Dependence of the mean nearest-neighbour distance of MgCu2 (cubic Laves) on the pressure

This section determines the pressure that brings the mean nearest-neighbour distance of MgCu2 (cubic Laves) to 2.6311 Å, to within 0.0050 Å, using PBE as implemented in SIESTA. Calculations are available only at the settings 0, 5, 10 and 15 GPa.

A first calculation at 5 GPa gives a value of 2.5883 Å. At this stage the value was too low. It is known that pressure usually brings the atoms closer together. The search therefore turned to 0 GPa, and the result was 2.6300 Å. This is close enough to the target of 2.6311 Å, and the search stops.